Finding the pressure at which BaCaHf2O6 (Pmm2) reaches a target lattice parameter b

The question: at which pressure does the lattice parameter b of BaCaHf2O6 (Pmm2) reach 5.827 Å, within 0.003 Å? We answer it with PBE calculations in CP2K. Only 0, 2, 4 and 6 GPa can be used as settings.

At 0 GPa, the first run gives 5.853 Å. The value so far is too high. Since pressure usually shortens the lattice parameters, the next setting is 4 GPa. It gives 5.807 Å. Draw a straight line through the last two points. It hits the target near 2.3 GPa. The next run is at 2 GPa and gives 5.829 Å. This is within the tolerance. The search ends after three runs.